Identifying a crystal with a prescribed formation energy among crystals that contain rhenium

The question considered here is which of 13 crystals that contain rhenium reaches a formation energy of -0.353 eV/atom to within 0.070 eV/atom. Calculations in Quantum ESPRESSO with PBE address it, candidate by candidate.

Previous calculations have established the mean nearest-neighbour distance of each candidate. The table below presents these values.

```
candidate   structure  mean nearest-neighbour distance (Å)
NbReP            Pnma                               2.5093
Sr2MgReO6       Fm-3m                               2.1166
ReW3            Pm-3n                               2.5934
Li2ReMoO6         R-3                               1.9658
YRh2ReSi2        Cmmm                               2.5558
BaSrReSnO6       P3m1                               2.1010
YRu2ReSi2        Cmmm                               2.5609
Ba2CoReO6       Fm-3m                               2.1422
ReW2O9           Cmmm                               1.8999
Ta2RuRe       Heusler                               2.7591
VRe3P4           Pmm2                               2.3996
TlReS4       I4_1/amd                               2.3571
Sr2CdReO6       Fm-3m                               2.1533
```

As earlier results for crystals that contain rhenium show, those with a larger mean nearest-neighbour distance mostly have a higher formation energy as well, and this relationship informs the order in which candidates are examined.

For ReW2O9, the first crystal considered, the formation energy comes out as -1.949 eV/atom.

The result is below the target, which points to a crystal with a larger mean nearest-neighbour distance. For VRe3P4, with a mean nearest-neighbour distance of 2.3996 Å, the value obtained is -0.371 eV/atom.

The result matches the target of -0.353 eV/atom within the tolerance, so this crystal is identified as the one sought.